Among 11 crystals of three elements, we look for one with a minimum direct gap of 1.94 eV, within 0.08 eV. The minimum direct gap is calculated with revPBE in ABINIT 10.8.3 for one candidate after another. The crystal structures used here had been relaxed beforehand with PBE.

The table below lists the mean atomic mass of each candidate, which is already known.

```
candidate  structure  mean atomic mass (u)
TaAlO4        I4_1md                    45
AlGa2N3         P3m1                    35
HfTiO4         P-4m2                    48
SnSiO4        I4_1/a                    35
CaMg2Sb2       P-3m1                    66
MgZn2O3           Cm                    34
TiSiO4         P-6m2                    23
Mg3CdO4           Cm                    31
Cd2SeS           R3m                    84
GaAlAs2          R3m                    62
TaSbO5          I4mm                    55
```

We let earlier results for crystals of three elements guide the choice. In those, a higher mean atomic mass mostly came with a smaller minimum direct gap. Starting with TaAlO4, we obtain 2.74 eV. This is too high, so we turn to a crystal with a higher mean atomic mass: GaAlAs2, whose mean atomic mass is 62 u. It gives 0.75 eV. The last two results, joined by a straight line, reach the target at a mean atomic mass of roughly 52 u. TaSbO5, with 55 u, is the nearest candidate left, and its result is 1.97 eV. That is close enough to the target of 1.94 eV, so this crystal is our answer.